**Search over thickness of a film with (110) faces for a chosen band gap of AlP (zinc blende)**

Question: at which thickness of a film with (110) faces does the band gap of AlP (zinc blende) reach 2.289 eV, within 0.050 eV? Answered with PBE calculations in GPAW 26.7.0. The available settings are 3.9, 7.8, 11.7 and 15.6 Å, and no runs can be made at other values.

Initial setting 11.7 Å gives 1.280 eV. This is too low, but one point gives no direction. Trying 3.9 Å, which gives 2.293 eV. That lies close enough to the target of 2.289 eV, and the search stops here after two runs.